The task is to find the biaxial strain in the (001) plane at which the band gap of Rb6AlGaO6 (Cm) reaches 2.54 eV, within 0.01 eV. We answer this with PBE calculations in VASP 6.6.1. You can pick from -3.6, -2.4, -1.2 and 0 %, and no other settings are possible for the runs.

Starting at 0 %, we obtain 2.44 eV.

The first run, at the outermost setting, gave a value that is too low. With that, the search can only move in one direction. Next comes -1.2 %, with a result of 2.49 eV.

Drawing a straight line through the last two results, the target lies near -2.4 %. The nearest available setting, -2.4 %, gives 2.54 eV.

That is close enough to 2.54 eV, and the search ends after three runs.